This memo sets out a search among 11 crystals that contain zinc for a band gap of 0.54 eV within 0.10 eV, calculating one candidate at a time with LDA in FLEUR MaX-R8.1. Before these calculations, all structures had been relaxed using PBEsol.

The following table gives the known mean atomic mass for every candidate.

```
candidate,structure,mean atomic mass (u)
Zr2ZnAl2Ni,C2/m,60.08
LuZnAgP2,P3m1,82.03
ZnCdSe2,R3m,83.93
ZnPt6Sn,Fm-3m,169.32
TiZn3,Cu3Au type,61.00
ZnCdTe2,P4/mmm,108.25
ZnPtF6,R-3,46.81
LiZnAlF6,P312,23.70
Zn3HgTe4,P-43m,113.39
Zn2BeS3,P3m1,39.33
Zn3CdSe4,P3m1,78.05
```

For crystals that contain zinc, previous results indicate that the band gap is mostly smaller where the mean atomic mass is higher. The choice of the next candidate follows this trend.

Starting with Zn2BeS3, the band gap comes out at 2.64 eV. Being too high, this points towards a higher mean atomic mass. The candidate ZnCdSe2, with a mean atomic mass of 83.93 u, gives 0.49 eV. The result lies within tolerance of the target of 0.54 eV, so the search closes with this crystal.